Effect of pressure on the density of MoC (P6_3/mmc)

This section determines, by LDA calculations in SIESTA, the pressure for which the density of MoC (P6_3/mmc) is 9.04 g/cm³, within 0.01 g/cm³. Runs are restricted to the settings 0, 4, 8 and 12 GPa.

At 4 GPa, the first run yields 8.95 g/cm³. At this stage the result was too low. It is known that pressure raises the density. Accordingly, the search moved to 12 GPa, where the calculated value was 9.13 g/cm³. The straight line through the two most recent points crosses the target at about 8.0 GPa. A run at 8 GPa, the nearest available setting, gives 9.04 g/cm³. This result lies within the tolerance, and the search ended.